**A wanted Fermi velocity and where to find it among crystals that contain selenium**

Among 10 crystals that contain selenium, we look for one whose Fermi velocity equals 4.159 ×10⁵ m/s to within 0.070 ×10⁵ m/s. The Fermi velocity is calculated with MS2 in GPAW 26.7.0, one candidate after another. The geometries entering these calculations come from a prior relaxation with PBE+D3(BJ). We already know the mean atomic mass of all the candidates, and it is given in the following table.

```
candidate  structure  mean atomic mass (u)
PtSe2      CdI2 type                 117.7
ZrTeSe          P3m1                  99.3
TaSe2      CdI2 type                 113.0
TiSe2      CdI2 type                  68.6
TiSeS           P3m1                  53.0
HfTeSe          P3m1                 128.4
GeSe2      CdI2 type                  76.9
IrSe2      CdI2 type                 116.7
NbSe2            R3m                  83.6
NbSeS            R3m                  68.0
```

For crystals that contain selenium, earlier results suggest that the mean atomic mass and the Fermi velocity tend to rise together: a higher mean atomic mass mostly comes with a higher Fermi velocity. This helps us choose among the candidates.

For the first candidate, NbSe2, the Fermi velocity comes to 2.621 ×10⁵ m/s.

To raise the result, a candidate with a higher mean atomic mass is selected: HfTeSe (128.4 u), giving 4.138 ×10⁵ m/s.

This crystal thus meets the target of 4.159 ×10⁵ m/s within the tolerance, and the search is complete after two runs.